# Setting the strain normal to the plane of ZrHfNb2O8 (Amm2) through the choice of biaxial strain in the (001) plane

Task: find the biaxial strain in the (001) plane at which ZrHfNb2O8 (Amm2) has a strain normal to the plane of -0.9 % ± 0.1 %, using PBEsol in VASP 6.6.1. You can run the calculation at -2, -1, +1 and +2 %, but at no other setting.

At -2 %, the first result is 1.1 %. The current result is too high. Because a crystal that is stretched in a plane usually gets thinner across it, the step goes to +1 %. It gives -0.5 %. A linear estimate based on the last two runs gives about +1.8 %. The closest setting available is +2 %, with -0.9 %. At +2 % the result, -0.9 %, is close enough to -0.9 %. The search took three runs.